For HfSeS (R3m), the strain along [1-100] under uniaxial stress is sought at which a volume per atom of 24.775 Å³ is obtained, with a tolerance of 0.020 Å³. All runs were carried out with PBE in GPAW. The settings accessible to the calculations are restricted to -1, 0, +1 and +2 %.

The first calculation, at +1 %, gives 24.906 Å³. The last value was found to be too high. This points to the side of −1 %, because stretching a crystal usually gives it more volume, and a value of 24.625 Å³ was obtained with that setting. A linear estimate from the last two runs places the target at about +0.1 %. The calculation is therefore performed at 0 %, the closest available setting, and yields 24.764 Å³. This is within the tolerance of the target, 24.775 Å³, and the search was ended after three runs.